**Matching a wanted surface energy within a set of films with (11-20) faces that contain ruthenium**

The target is a surface energy of 2.04 J/m², within 0.10 J/m². There are 11 films with (11-20) faces that contain ruthenium to choose from. Each is calculated in turn with SevenNet-l3i5 in SevenNet 0.13.0. The mean nearest-neighbour distance of every candidate is known from earlier calculations. We list them below.

```
candidate          crystal structure    film  mean nearest-neighbour distance (Å)
IrRu(11-20)                     R-3m   6.7 Å                                 2.62
PtRu(11-20)                  WC type   4.1 Å                                 2.52
RuMo(11-20)                  WC type   6.9 Å                                 2.60
Co3Ru4(11-20)                   R-3m   5.2 Å                                 2.30
CoRu(11-20)                     R-3m   9.0 Å                                 2.48
Ru(11-20)                        hcp   6.8 Å                                 2.66
Al4CuRu(11-20)                  R-3m   6.1 Å                                 2.47
CoRuSi2Sb2(11-20)                R3m   4.2 Å                                 2.36
Al4CoRu(11-20)                  R-3m   6.1 Å                                 2.41
TiNbAl2Ru4(11-20)               R-3m  10.7 Å                                 2.57
MgRuN2(11-20)                    R3m   8.2 Å                                 1.90
```

Earlier results for films with (11-20) faces that contain ruthenium show a trend. Those with a larger mean nearest-neighbour distance mostly have a higher surface energy. We use this to guide the choice.

1. The first candidate is RuMo(11-20). Its surface energy comes out at 2.64 J/m².
2. The value exceeds the target. Al4CuRu(11-20), whose mean nearest-neighbour distance is smaller at 2.47 Å, is calculated next. It gives 1.27 J/m².
3. A straight line through the last two points suggests a mean nearest-neighbour distance of about 2.54 Å. The candidate left that comes nearest is PtRu(11-20), with 2.52 Å. It gives 2.01 J/m².

This crystal is the one we looked for. The search ends here.